Calculations with BLYP in VASP are used to identify which of 10 films that contain oxygen reaches an electron affinity of 3.41 eV, within 0.09 eV, by taking the candidates one at a time. Before these calculations, the crystal structures had been relaxed with a different method, namely PBEsol. The table below lists, for each candidate, the band gap obtained in earlier calculations.

| candidate | crystal structure | film | band gap (eV) |
|---|---|---|---|
| ZrTiO4(100) | I-4m2 | 7.8 Å | 3.0 |
| ZrO2(010) | Pnma | 8.0 Å | 4.6 |
| BiVO4(001) | I4_1/a | 11.6 Å | 2.1 |
| La2MgTiO6(010) | P2_1/c | 11.1 Å | 2.9 |
| AlInCdO4(11-20) | R3m | 8.3 Å | 1.3 |
| HfSiO4(010) | Cmmm | 9.8 Å | 1.1 |
| ZrHfO4(010) | Pc | 10.1 Å | 3.5 |
| Ta2O5(010) | Cmmm | 19.5 Å | 1.0 |
| MgTiO3(0001) | R-3 | 4.6 Å | 3.4 |
| BiAsO4(001) | I4_1/a | 5.8 Å | 2.7 |

For films that contain oxygen, earlier results suggest that the band gap and the electron affinity tend to move in opposite directions: a larger band gap mostly comes with a smaller electron affinity. This guides the choice of candidates.

Taking Ta2O5(010) first, we obtain 4.47 eV.

That result is too high, so a crystal with a larger band gap comes next: BiVO4(001), whose band gap is 2.1 eV. It gives 4.89 eV.

BiVO4(001) brings the value further from the target, contrary to the guide. The band gap is therefore not all that counts, and the search continues. Because the last value is too high, the next candidate should have a larger band gap. ZrHfO4(010), at 3.5 eV, is chosen and yields 3.47 eV.

This crystal is therefore the one the search was looking for.